# Picking one of the crystals of space group P-4m2 by its band gap

We search 11 crystals of space group P-4m2 for one with a band gap of 1.23 eV, give or take 0.09 eV, running LDA in SIESTA for one candidate at a time. Before these calculations, another method, r2SCAN, relaxes the crystal structures.

The table below gives the mean atomic mass, known in advance, for each candidate.

```
candidate	mean atomic mass (u)
ZrGeO4	38.0
ScGa5N6	39.8
HfGeO4	52.5
TiGeO4	30.7
HfTiO4	48.4
In2AsP	83.9
Ti2Al2Cu2PtRh	71.8
Ti2Al2Cu2PtIr	83.0
Cs3TlSn2Cl12	70.3
In3AgAs2Te2	107.2
Al3InP4	40.0
```

Earlier results for crystals of space group P-4m2 show that those with a higher mean atomic mass mostly have a smaller band gap. This guides the choice of candidates.

The calculation for In2AsP, our first pick, gives 0.00 eV. Since the value is too low, we try HfGeO4, which has a lower mean atomic mass (52.5 u). Result: 1.06 eV. A straight line through the last two results puts the target at a mean atomic mass of about 47.5 u. Of the candidates left, HfTiO4 comes nearest (48.4 u) and gives 2.33 eV. End of search: three runs give no match. Going by the rule and the results, the wanted crystal needs a mean atomic mass from 48.4 u to 52.5 u. The remaining candidates all lie outside that window, and HfGeO4 comes closest with 1.06 eV.